**Search over strain along [010] under uniaxial stress for a chosen transverse strain of Al2GaInSb3As (Pm)**

The target was a transverse strain of -0.27 % for Al2GaInSb3As (Pm), within 0.06 %, reached by varying the strain along [010] under uniaxial stress. The calculations used MACE-MPA-0 in MACE 0.3.16. Runs were possible only at -2, -1, +1 and +2 %.

A first calculation at -2 % returned 0.55 %. It is known that a crystal that is stretched in one direction usually shrinks across it. Because the current value was too high, -1 % was chosen next. It gave 0.28 %. From a straight line through the last two points, the target lay at about +1.0 %. A run at the nearest available setting, +1 %, returned -0.27 %. The result fell inside the tolerance, so no further runs were made. The search took three runs.